This search determines the pressure that gives TiAlBi2O6 (P4/mmm) a mean nearest-neighbour distance of 2.063 Å within 0.001 Å. Each run is a PBE calculation in the unnamed plane-wave code. No runs can be made at settings other than 0, 3, 6 and 9 GPa.

Starting at 9 GPa, the result is 2.044 Å. The last result is too low. Given that pressure usually brings the atoms closer together, the search moves to 6 GPa. This setting yields 2.053 Å. The last two runs define a straight line that meets the target at about 2.7 GPa. Running at the nearest available setting, 3 GPa, gives 2.063 Å. This is within the tolerance, and the search ends here.